The task is to find, among 9 crystals that contain antimony, a crystal with a band gap of 0.432 eV, within 0.070 eV. Candidates are calculated one at a time with HSE06 in VASP. Prior to these calculations, the structures were relaxed with PBE. Known values of mean atomic mass for all candidates are given below.

| candidate | structure | mean atomic mass (u) |
|---|---|---|
| B2SbAs | P3m1 | 54.58 |
| GaIn2SbP2 | P3m1 | 80.51 |
| GaSbTeS2 | Imm2 | 76.64 |
| MgAgSb | P4/nmm | 84.64 |
| In4SbAsP2 | P-4m2 | 89.74 |
| Ag3SbS3 | R3c | 77.36 |
| LaSc2SbO6 | R32 | 44.66 |
| YSb | rock salt | 105.33 |
| In4Bi3Sb | Pmma | 151.00 |

Earlier results for crystals that contain antimony show that a higher mean atomic mass mostly comes with a smaller band gap. This trend guides the choice of candidates. Candidate 1 is GaIn2SbP2, and the result is 0.000 eV. Since the value falls short of the target, a crystal with a lower mean atomic mass is chosen next. This is B2SbAs, at 54.58 u, which gives 1.213 eV. A linear estimate based on the last two results points to a mean atomic mass of about 71.28 u, and GaSbTeS2, the nearest remaining candidate at 76.64 u, yields 0.401 eV. This crystal therefore meets the criterion, and the search stops after three runs.